To find the share of Ga replaced by Al at which Ga2O3 (R-3c) has a band gap of 4.07 eV (within 0.20 eV), I ran a series of HSE06@PBE calculations in GPAW. Structural relaxation was carried out separately, with PBE, prior to these calculations. Calculations can only be run at the following settings: 0, 25, 50, 75 and 100 %.

At 50 %, the calculation gives 5.31 eV. The value is above the target. Since one point does not indicate the direction, I tried 75 % next, which gave 6.31 eV.

A straight line through the last two runs reaches the target at about 19 %. The nearest available setting is 25 %, which gave 4.66 eV. Linearly, the target would be reached at about 7 %. The nearest setting available is 0 %, and it yields 3.96 eV. With the result inside the tolerance, the search stops at this point.